For ZnTe (wurtzite), the task is to tune the biaxial strain in the (0001) plane until the minimum direct gap is 1.295 eV, within 0.002 eV. Each setting is calculated with PBEsol in Quantum ESPRESSO. The available settings are -1.5, 0, +1.5 and +3 %, and any answer must come from this list.

The search begins at 0 %, with a result of 1.288 eV. Too low, and with one run we do not know in which direction to change the setting. The second run, at -1.5 %, gives 1.294 eV. This result is inside the tolerance, so the search is complete.